The search covers 10 crystals that contain selenium, with the goal of a volume per atom of 23.21 Å³ within 0.20 Å³. One candidate at a time is calculated with MS-B86bl, run in VASP. For all candidates, the mean atomic mass is known in advance, as shown below.

```
candidate	mean atomic mass (u)
Zn3Te2Se (Imm2)	88.4
MgSe (rock salt)	51.6
ZnHgSeS (P3m1)	94.3
GaSe (rock salt)	74.3
Li2InSbSe4 (I-4m2)	70.8
Ga2Cu2Se3S (C2)	66.9
CdHgSeS (P3m1)	106.0
GaCuSe2 (I-42d)	72.8
Pr2SeO2 (P-3m1)	78.6
LiNbSe3 (R3c)	67.4
```

Among crystals that contain selenium, a higher mean atomic mass has mostly gone together with a larger volume per atom in earlier results, and the search uses this as a guide.

We begin with Pr2SeO2, for which the calculation gives 19.48 Å³. To raise the value toward the target, we move to a higher mean atomic mass with CdHgSeS, whose mean atomic mass is 106.0 u. Its result is 28.04 Å³. A straight line through the last two results puts the target at a mean atomic mass of about 90.5 u. Of the crystals left, Zn3Te2Se comes nearest (88.4 u), and it gives 26.87 Å³. After three runs, the search ends without a match. The results so far, taken together with the rule that guided the search, indicate that the wanted crystal should have a mean atomic mass between 78.6 u and 88.4 u. None of the untried candidates falls in that range, however. The closest result was that of Zn3Te2Se, at 26.87 Å³.